Here the question is which of 9 crystals that contain boron gives an effective hole mass of 1.23 mₑ. A deviation of 0.08 mₑ is allowed. The effective hole mass is calculated candidate by candidate, using r2SCAN+rVV10 in VASP 6.6.1.

We start from known values. Earlier calculations give the band gap of all candidates, listed here.

```
candidate   structure  band gap (eV)
YGa2BN4          P3m1           1.61
B4PN3            Imm2           1.72
BaSc2B2O7         R32           4.46
Ga2BN3           Amm2           2.79
Al2B4As3N3       Amm2           0.81
Ga5BN6          P-62m           2.20
GaBAsN           Amm2           1.72
BAsN2             R3m           1.58
GaB2N3           Cmcm           2.89
```

Earlier results cover crystals that contain boron. In them, the effective hole mass is mostly larger where the band gap is larger. This helps decide which candidate to try.

Ga2BN3 is calculated first. The result is 2.89 mₑ. Too high. The next candidate needs a smaller band gap. That is Al2B4As3N3, at 0.81 eV. Its result is 0.57 mₑ. Draw a straight line through the last two results. It reaches the target near a band gap of 1.37 eV. The closest remaining candidate is BAsN2, with 1.58 eV. Its result is 1.39 mₑ. Consider where the search now stands. Judging by the results and the search rule, the wanted band gap lies between 0.81 eV and 1.58 eV. Every candidate still untried falls outside this interval. The best result so far is that of BAsN2. It reached 1.39 mₑ. The search therefore closes without a match.